### Screening crystals that contain gallium by minimum direct gap

Here I try to find, out of 10 crystals that contain gallium, one whose minimum direct gap is 0.9 eV within 0.1 eV. Each candidate is calculated separately with LDA in SIESTA. The volume per atom of each candidate is known from earlier calculations and is listed below.

| candidate | structure | volume per atom (Å³) |
|---|---|---|
| Y2GaInO6 | P-6m2 | 12.95 |
| Ga4As3P | I-42m | 21.73 |
| Zn3GaInO6 | R3m | 11.46 |
| GaIn2N3 | P-3m1 | 11.37 |
| AgGaS2 | I-42d | 20.65 |
| Sc3GaN4 | R-3m | 10.51 |
| Li5GaTeN2 | P4/mmm | 15.09 |
| Sc2GaInO6 | R3 | 11.11 |
| LiGaO2 | Pna2_1 | 10.45 |
| Ga4B3P7 | Cm | 15.87 |

In earlier results for crystals that contain gallium, the minimum direct gap mostly falls as the volume per atom rises, so a larger volume per atom points to a smaller minimum direct gap. I picked candidates on that basis. The first candidate is Y2GaInO6, with a minimum direct gap of 2.7 eV. That is too high, so I take a crystal with a larger volume per atom next: AgGaS2, with 20.65 Å³. It gives 1.1 eV. The last two results, joined by a straight line, suggest a volume per atom of about 21.61 Å³. I take Ga4As3P (21.73 Å³) as the nearest candidate left and get 0.9 eV. So this crystal is the one I was looking for, found after three runs.